Among 13 crystals of space group P3m1, one with a bulk modulus of 131.79 GPa (tolerance 7.00 GPa) is wanted. Candidates are calculated singly with PET-OMat-S in UPET. The table lists the volume per atom of each candidate, taken from earlier calculations.

| candidate | volume per atom (Å³) |
|---|---|
| Ti2NbCN2 | 10.3 |
| In6SbAsP2N2 | 24.6 |
| Si14GeC | 19.3 |
| Ti2WSiC4 | 12.5 |
| CrWPN | 11.4 |
| TaSi2SnC2 | 14.4 |
| ZnCuSeS | 20.5 |
| Ga3As2N | 19.6 |
| Mg6Te2SeS3 | 27.2 |
| Co5Ag6Ir | 14.7 |
| Co6Cu5Ru3 | 12.0 |
| HfWC | 14.1 |
| Zn6TeSe5 | 24.6 |

Previous results for crystals of space group P3m1 show volume per atom and bulk modulus moving in opposite directions in most cases, with a larger volume per atom usually paired with a lower bulk modulus. This guides the selection.

Starting with Ti2NbCN2, we obtain a bulk modulus of 264.81 GPa. That is too high, so a crystal with a larger volume per atom comes next: Ga3As2N, with a volume per atom of 19.6 Å³. It gives 71.97 GPa. From a linear estimate, the target lies at a volume per atom of about 16.7 Å³. Among the candidates left, Co5Ag6Ir is closest with 14.7 Å³, giving 133.06 GPa. With this result, the sought crystal is found and the search is complete.